### Screening crystals of space group Cm by band gap

Our aim is a crystal with a band gap of 0.77 eV, within 0.04 eV, among 12 crystals of space group Cm. We calculate candidates one after the other with vdW-DF-cx in Quantum ESPRESSO. These calculations start from structures that we relax beforehand with r2SCAN. For every candidate, the mean atomic mass is known in advance. The table lists it.

| candidate | mean atomic mass (u) |
|---|---|
| InAlN2 | 42 |
| Al3Ga3SbAs3P2 | 58 |
| AlIn2As2P | 73 |
| AlIn2SbAs2 | 88 |
| Y2GaIn3N6 | 56 |
| Y2AlIn3N6 | 53 |
| Cd4TeSeS2 | 90 |
| InBN2 | 38 |
| Al6SbAs3P2 | 48 |
| AlIn2BiAs2 | 103 |
| SiGe2Sn3 | 88 |
| Mg2Zn4Te3S3 | 66 |

Earlier results for crystals of space group Cm show that those with a higher mean atomic mass mostly have a smaller band gap, and this guides the choice.

We start with InAlN2, which gives 1.21 eV. The last value lies above the target, so the next candidate needs a higher mean atomic mass. We choose Al3Ga3SbAs3P2 (58 u), which gives 0.69 eV. A linear estimate from the last two results suggests a mean atomic mass of roughly 56 u. The closest remaining candidate is Y2GaIn3N6, with 56 u, whose calculation yielded 0.79 eV. This crystal is the one the search looks for, so it ends here.